The task is to find which of 11 crystals that contain bismuth has a volume per atom of 30.1 Å³, within 1.0 Å³. The volume per atom is calculated for one candidate at a time with PBEsol in VASP 6.6.1. The known mean atomic mass of the candidates is as follows.

| candidate | mean atomic mass (u) |
|---|---|
| La2BiSb3 (Aem2) | 142.0 |
| CdSnBi2 (I-42d) | 162.3 |
| ScFeBi2O6 (C2/m) | 61.5 |
| Ga4BiAs3 (Pmm2) | 89.1 |
| MnCrBiP (P3m1) | 86.7 |
| Cu2SnBi (Pmmn) | 113.7 |
| LaScAlBiO6 (P4_2/m) | 51.6 |
| K2TlBiCl6 (Fm-3m) | 70.4 |
| GaWBiO6 (P312) | 62.1 |
| LiBiH6 (R-3) | 27.7 |
| Ba2YBiO6 (P4/mmm) | 66.9 |

Among crystals that contain bismuth, a higher mean atomic mass mostly goes with a larger volume per atom, according to earlier results. This guides the choice of candidates.

The first run, for Cu2SnBi, yields a volume per atom of 20.5 Å³. To raise the result, the search moves to a higher mean atomic mass, choosing CdSnBi2 (162.3 u). Its result is 37.5 Å³. Drawing a straight line through the last two results places the target near a mean atomic mass of 141.1 u. Next is La2BiSb3 (142.0 u), which gives 30.0 Å³. This crystal is the one that was looked for, and the search ends after three runs.